A search over crystals with the zinc-blende structure for a chosen value of band gap

Among 8 crystals with the zinc-blende structure, we look for one with a band gap of 2.408 eV, within 0.100 eV. The band gap is calculated with TPSS in Quantum ESPRESSO for one candidate after another. Before these calculations, the structures were relaxed with a different method, r2SCAN. Each candidate's mean atomic mass is already available. The table below collects these values.

| candidate | mean atomic mass (u) |
|---|---|
| LiF | 12.97 |
| BeS | 20.54 |
| SiC | 20.05 |
| BP | 20.89 |
| PdO | 61.21 |
| HfC | 95.25 |
| AlP | 28.98 |
| WP | 107.41 |

For crystals with the zinc-blende structure, earlier results suggest that mean atomic mass and band gap mostly move in opposite directions. A candidate with a higher mean atomic mass is therefore likely to have a smaller band gap, and we choose accordingly.

Our first candidate, BP, has a band gap of 1.381 eV. The result is below the target. We therefore try LiF, with a lower mean atomic mass of 12.97 u, and obtain 8.399 eV. A straight line through the last two results puts the target at a mean atomic mass of about 19.73 u. Among the crystals left, SiC comes nearest, with 20.05 u, and it gives 1.476 eV. With three runs completed, the search has found nothing, and it is worth seeing why it stops. The rule guiding the search, applied to the results so far, calls for a mean atomic mass between 12.97 u and 20.05 u when aiming at 2.408 eV. No untried candidate falls between those values. The closest we came was 1.476 eV, for SiC.